We want to know at which biaxial strain in the (110) plane the in-plane stress of Al2Os (I4/mmm) reaches −3.7 GPa, within 0.5 GPa. We answer this with LDA calculations in SIESTA 5.4.2. Runs are available at -1, -0.5, +0.5 and +1 % and at no other settings.

Starting at +1 %, we get a result of 4.6 GPa. The value obtained so far is too high. Since more stretching needs more tensile stress, the next run uses −0.5 %, which gives −2.5 GPa. The result moved the right way but is still short of the target, so we go on to −1 %, which gives −5.1 GPa. The search ends without a match. The target of −3.7 GPa falls between the results of −1 % and −0.5 %, which are adjacent among the available settings, yet neither comes within the tolerance. Of the two, −0.5 % is closer, at −2.5 GPa, and linear interpolation puts the target near −0.73 %.